## Finding the pressure that gives CoSi2 (fluorite) a chosen Fermi velocity

For CoSi2 (fluorite) we are looking for the pressure that gives a Fermi velocity of 7.914 ×10⁵ m/s, with a tolerance of 0.008 ×10⁵ m/s. The calculations use rSCAN in GPAW. Keep in mind that runs are possible only at 0, 2, 4 and 6 GPa, and at no other setting.

We begin at 2 GPa, which gives 7.862 ×10⁵ m/s. The result is too low, and we need a second point to know which way to move. At 4 GPa we get 7.917 ×10⁵ m/s. Close enough, so no further runs are needed. Between the runs, we can interpolate: exactly 7.914 ×10⁵ m/s would come at about 3.89 GPa.